Which of 15 crystals that contain germanium has a volume per atom of 20.10 Å³, within 0.40 Å³? We calculate the volume per atom for one candidate at a time, with PBE in VASP.

Known mean atomic masses of the candidates:

```
candidate   structure  mean atomic mass (u)
AlGeSbH2         Pmm2                  44.7
Ge2N         I4_1/amd                  53.1
GeS3       Cu3Au type                  42.2
LiGeBr2         P-3m1                  59.8
Si2Ge3           Pmmm                  54.8
Si2Ge3          P-3m1                  54.8
GeBr          WC type                  76.3
Ru2SiGe3       P6/mmm                  74.7
Zn2Ge3          Pm-3m                  69.7
PdGe3O4         Im-3m                  48.5
RuSiGe3          P4mm                  69.4
Si2Ge          I4/mmm                  42.9
Ge4N           P4/mmm                  60.9
Ga2GeSeS4       I-42m                  52.4
IrGeF6          Fm-3m                  47.4
```

Earlier results show that for crystals that contain germanium the mean atomic mass and the volume per atom mostly rise together: a higher mean atomic mass, a larger volume per atom. The choice follows this rule.

Run 1, Si2Ge: 16.46 Å³.

Too low. We move to a higher mean atomic mass and take Ge2N (53.1 u), which gives 14.34 Å³.

Contrary to the rule of thumb, Ge2N moved the result away from the target. Mean atomic mass alone does not decide it, and we go on. Since the value is too low, we pick Zn2Ge3, whose mean atomic mass is higher at 69.7 u. The result is 23.06 Å³.

A straight line through the last two results meets the target at a mean atomic mass of about 64.1 u, so we calculate Ge4N, the nearest remaining at 60.9 u, and get 17.83 Å³.

Below target. The next candidate, RuSiGe3, has a higher mean atomic mass of 69.4 u and gives 19.91 Å³.

That matches the target of 20.10 Å³, so this crystal is the one sought. The search ends after five runs.